**Biaxial strain in the (010) plane required for a target effective hole mass in Zn2As2O7 (C2/m)**

The question was at which biaxial strain in the (010) plane the effective hole mass of Zn2As2O7 (C2/m) reached 1.73 mₑ, within 0.01 mₑ. It was answered with PBE+D3(BJ) calculations in SIESTA. Before these calculations, all structures had been relaxed with PBE. Runs were available for -2.4, -1.2, 0, +1.2 and +2.4 %, and only for these.

The first run, at 0 %, gave 1.77 mₑ. Since the result was too high and a single run gave no direction, a second run followed at -2.4 %. The result was 1.84 mₑ. A straight line through the last two runs reached the target at about +1.4 %. The nearest available setting was +1.2 %, which gave 1.73 mₑ. With this the target of 1.73 mₑ was met within the tolerance, and the search stopped.